## A target mean nearest-neighbour distance among crystals of space group F-43m

We are looking for a crystal among 14 crystals of space group F-43m whose mean nearest-neighbour distance is 2.783 Å to within 0.050 Å. The mean nearest-neighbour distance is calculated for one candidate after another, using PBE in SIESTA.

The table below gives the known mean atomic mass of each candidate.

```
candidate  mean atomic mass (u)
CaLiAlAg                   45.5
Mg2TlCd                    91.3
Cu2AgSn                    88.4
AlNi2Ag                    63.1
Mg2GaTl                    80.7
NbNiWMo                   107.8
BaMgFeH6                   24.8
MgFePbH6                   32.6
CaTaSbO6                   48.8
LiCd2Ge                    76.1
TaWMo2                    139.2
RbIO4                      46.1
MgAg4Sn                    95.7
InNiCu2                    75.2
```

Earlier results for crystals of space group F-43m show that those with a higher mean atomic mass mostly have a larger mean nearest-neighbour distance. We used this to guide our choice of candidates.

The calculation for InNiCu2, the first candidate, gives 2.621 Å. Since we are below the target, we look for a higher mean atomic mass. For Cu2AgSn it is 88.4 u, and the result is 2.770 Å. With this result the crystal meets the requirement, and the search stops.